We search 13 crystals that contain silicon for a density of 11.172 g/cm³, within 0.400 g/cm³, calculating one candidate at a time with PBEsol in GPAW. The mean atomic mass is already known for every candidate and is listed below:

```
candidate             mean atomic mass (u)
SiGe2 (Imma)                            58
TiTaSi4 (Amm2)                          57
SiO2 (P2_13)                            20
Co2Pd2SiGe (P3m1)                       72
Ni3PtSiGe (P3m1)                        79
TiVSi (half-Heusler)                    42
Cu8SiGe3 (I4mm)                         63
WSiGe (P4/nmm)                          95
Ti2TaMoSi4 (Pmm2)                       61
SiGe (R-3m)                             50
CaLiSi (P4/nmm)                         25
Hf5W3Si6Ge2 (Pmm2)                     110
Nb3Si (Cu3Au type)                      77
```

Earlier results for crystals that contain silicon show that those with a higher mean atomic mass mostly have a higher density, and we use this to guide the choice of the next candidate.

The first candidate is SiGe, whose density comes out at 3.898 g/cm³. The value is too low. A higher mean atomic mass should help, so we take Hf5W3Si6Ge2, whose mean atomic mass is 110 u, and obtain 11.009 g/cm³. The search is thus finished after two runs, since this crystal is the one we set out to find.